This entry tracks a search over pressure for MgZnO2 (P3m1). The target is a minimum direct gap of 3.74 eV within 0.01 eV, and each run uses HSE06@PBE in GPAW. Relaxation of the structures was done separately, with PBEsol, ahead of these runs. Of all possible settings, only 0, 1.5, 3 and 6 GPa can be used in a run.

Starting point 0 GPa yields 3.58 eV.

Since the opening run already used the extreme setting and fell short, the search can only move one way from here. Running 1.5 GPa next: 3.63 eV.

Fitting a straight line to the last pair of runs points to about 4.8 GPa. At 6 GPa, the nearest setting on offer, the result is 3.74 eV.

This meets the tolerance. Search finished.

Every run mentioned above appears in the table below, in run order.

| pressure (GPa) | minimum direct gap (eV) |
|---|---|
| 0 | 3.58 |
| 1.5 | 3.63 |
| 6 | 3.74 |